Finding the pressure at which YTiO3 (P3m1) reaches a target volume per atom

Finding the pressure at which the volume per atom of YTiO3 (P3m1) is 10.78 Å³, within 0.07 Å³, took several PBE calculations in VASP 6.6.1, which I describe below. I should add that I can only run the calculations at 0, 5, 10 and 20 GPa and at nothing in between.

At 0 GPa, the first calculation came out at 12.12 Å³. Since the value was too high and pressure lowers the volume per atom, the sensible next step was 5 GPa. It gave 11.66 Å³. The last two runs, joined by a straight line, point to about 14.6 GPa. I ran the nearest setting available, 10 GPa, which came out at 11.31 Å³. A straight line through the last two runs reaches the target at about 17.6 GPa, and the nearest setting available is 20 GPa, which gave 10.76 Å³. Since this lies within the tolerance, the search was complete after four runs.

Here are all the runs I just described, in the order I made them:

| pressure (GPa) | volume per atom (Å³) |
|---|---|
| 0 | 12.12 |
| 5 | 11.66 |
| 10 | 11.31 |
| 20 | 10.76 |